# Selecting from crystals of space group R-3m by mean nearest-neighbour distance

Among 15 crystals of space group R-3m, which has a mean nearest-neighbour distance of 3.21 Å, within 0.03 Å? To find out, we calculated the mean nearest-neighbour distance of one candidate at a time with PBEsol in the unnamed code.

The mean atomic mass of every candidate is known in advance and is listed below.

| candidate | mean atomic mass (u) |
|---|---|
| TlBiTe2 | 167.14 |
| Ni3Sn2Te2 | 95.53 |
| YAuS2 | 87.50 |
| SrSi2 | 47.93 |
| MgO | 20.15 |
| Al2RuB6 | 24.43 |
| HgSbSe2 | 120.07 |
| YHfN2 | 73.85 |
| Cs4MoPbCl12 | 70.01 |
| VAgSe2 | 79.19 |
| Pt4GeSe5 | 124.78 |
| Sn6SbAs3 | 105.88 |
| Hf3Nb2C5 | 78.13 |
| Sc2AlInN4 | 35.97 |
| HfNb3O8 | 48.77 |

The choice is guided by earlier results for crystals of space group R-3m: those with a higher mean atomic mass mostly also have a larger mean nearest-neighbour distance.

The first candidate is VAgSe2, whose mean nearest-neighbour distance comes out as 2.62 Å.

The value lies below the target. A crystal with a higher mean atomic mass is therefore next: TlBiTe2, whose mean atomic mass is 167.14 u. It gives 3.19 Å.

This crystal therefore meets the requirement, and no further candidates need to be calculated.